For Cr4AlGaC2 (P-6m2), we search for the biaxial strain in the (0001) plane that brings the density to 6.069 g/cm³. A result within 0.008 g/cm³ counts as a match. The method is PBE, and the program is GPAW 26.7.0. The runs are limited to -1, -0.5, 0, +0.5 and +1 %.

The first run is at 0 %. It gives 6.125 g/cm³. The result was too high, so the setting had to change. From physics, stretching a crystal usually lowers its density. This points to +1 %, which gave 6.045 g/cm³. We draw a straight line through the last two results. It meets the target at about +0.70 %. So we run at +0.5 %, the closest available setting, and get 6.085 g/cm³. Between +0.5 % and +1 % there is no other setting. The target of 6.069 g/cm³ lies between their results, but neither is within the tolerance. The closest is +0.5 %, with 6.085 g/cm³. A linear estimate gives about +0.70 %.